**Among crystals that contain niobium: a crystal with a target mean nearest-neighbour distance**

The search is among 11 crystals that contain niobium. The target is a mean nearest-neighbour distance of 2.2082 Å, within 0.0050 Å. Calculations are made singly, with PBEsol in VASP 6.6.1.

For each candidate, the mean atomic mass is known in advance. The values are as follows.

```
candidate,structure,mean atomic mass (u)
TaNb5N6,Imm2,60.8
TaNb2CN2,P-6m2,67.8
TaNbC2,P4/mmm,74.5
NbRuAs,half-Heusler,89.6
TaNb7N8,P2/m,59.0
TiNbN2,P4/nmm,42.2
Ti7NbN8,C2/m,33.8
Ti2Nb3CN4,Immm,44.2
LiTaNbHO6,R3,37.8
BaNbO3,P6_3/mmc,55.6
MgNbC2,P4/mmm,35.3
```

For crystals that contain niobium, earlier results indicate that mean atomic mass and mean nearest-neighbour distance mostly rise together. The candidates are chosen with this in mind.

For LiTaNbHO6, taken first, a mean nearest-neighbour distance of 1.7550 Å is found.

The value is too low. The next candidate, TaNbC2, has a higher mean atomic mass (74.5 u). For it, 2.2170 Å is obtained.

The target is placed at a mean atomic mass of about 73.8 u by a straight line. The nearest candidate left is TaNb2CN2, with 67.8 u. It gives 2.2115 Å.

The crystal sought has therefore been found.